**Which of the crystals of space group P3m1 has the wanted volume per atom**

Which of 12 crystals of space group P3m1 has a volume per atom of 21.17 Å³, within 0.50 Å³? We calculate the volume per atom for one candidate at a time with r2SCAN+rVV10 in VASP 6.6.1.

For guidance we use the mean atomic mass, which is known for all candidates:

```
candidate   mean atomic mass (u)
NbWSeS3                       75
Zr2Sn2SeS7                    60
Si5Ge2C5                      29
GeS                           52
Sn2Se3S                       84
AlGa2SbN2                     53
W2Mo2Se7S                     95
InGeBi3Se7                   114
GaGe2SbTe5                   108
HfMoTeS3                      83
Mg2IBr3                       69
Hf2Te3Se                     136
```

Earlier results for crystals of space group P3m1 show that those with a higher mean atomic mass mostly have a larger volume per atom. This guides the choice of the next candidate. Starting with InGeBi3Se7, we get 27.15 Å³. The result exceeds the target. We pick a crystal with a lower mean atomic mass, HfMoTeS3 at 83 u, and obtain 21.40 Å³. The result matches the target of 21.17 Å³, so this is the crystal sought. The search ends after two runs.